Among 12 crystals of space group P6_3/mmc, one with a maximum zone-centre phonon frequency without LO shift of 1395.6 cm⁻¹, within 20.0 cm⁻¹, is sought. The maximum zone-centre phonon frequency without LO shift is obtained with vdW-DF-cx in SIESTA, one candidate per run. The mean nearest-neighbour distance of each candidate is known from earlier calculations and is listed below.

| candidate | mean nearest-neighbour distance (Å) |
|---|---|
| InTe | 2.833 |
| InSe | 2.678 |
| MoS2 | 2.411 |
| K3Sb | 3.516 |
| MoTe2 | 2.745 |
| Na3Sb | 3.140 |
| Rh | 2.686 |
| GaSe | 2.475 |
| InS | 2.554 |
| Na2MgCd | 3.064 |
| HfW3C2 | 2.283 |
| BN | 1.459 |

The candidates are crystals of space group P6_3/mmc. For such crystals of space group P6_3/mmc, earlier results link a larger mean nearest-neighbour distance with a lower maximum zone-centre phonon frequency without LO shift in most cases. The choice relies on this link.

The search starts with Na3Sb, which gives 206.0 cm⁻¹.

Below target. Next is HfW3C2, chosen for its smaller mean nearest-neighbour distance (2.283 Å), with the result 686.7 cm⁻¹.

Since the value is below the target, a crystal with a smaller mean nearest-neighbour distance is chosen next. This is BN (1.459 Å), which gives 1392.8 cm⁻¹.

This crystal meets the target, which ends the search.